Question: which of the 13 crystals that contain lead reaches a bulk modulus of 169.6 GPa, within 6.0 GPa? It is answered by calculating one candidate at a time with PBEsol in SIESTA 5.4.2. Given data: the formation energy of every candidate, taken from earlier calculations.

```
candidate         structure  formation energy (eV/atom)
SnPb2Se3              P-3m1                       -0.57
SrGe2PbO6             Fm-3m                       -1.89
RbPbBr3    cubic perovskite                       -1.46
TiSnPb2O6             Fm-3m                       -1.96
Cd3PbS4               Pm-3m                       -0.56
Si5Pb                  P3m1                        0.24
PbTiO3     cubic perovskite                       -2.48
SiGe2Pb               P-4m2                        0.23
Li3Pb                 Fm-3m                       -0.35
Sn4Pb                 I-4m2                        0.08
MgSnPbTe3              P3m1                       -0.51
PbSbAsO6               P312                       -1.35
ZnPb3S4               Pm-3m                       -0.48
```

Since earlier results for crystals that contain lead mostly pair a higher formation energy with a lower bulk modulus, this trend directs the search.

1. First comes RbPbBr3. Its bulk modulus is 23.0 GPa.
2. Below the target: a lower formation energy is needed, and PbTiO3, at -2.48 eV/atom, gives 192.5 GPa.
3. That is too high, so a crystal with a higher formation energy comes next: TiSnPb2O6, with a formation energy of -1.96 eV/atom. It gives 171.9 GPa.

Here the crystal meets the target of 169.6 GPa, and no further candidates need checking.